# Finding the biaxial strain in the (001) plane at which MgZn2 (cubic Laves) reached the volume per atom we wanted

We wanted to find the biaxial strain in the (001) plane at which MgZn2 (cubic Laves) had a volume per atom of 15.83 Å³, give or take 0.03 Å³. For that we ran r2SCAN in GPAW. Only the settings -3, -2, -1 and 0 % are admissible for the calculations.

The first run, at 0 %, gave 16.07 Å³. At this point the value was too high. We knew that stretching a crystal usually gives it more volume, so we moved to -1 %, which gave 15.83 Å³. That fell inside the tolerance, and we were done after two runs.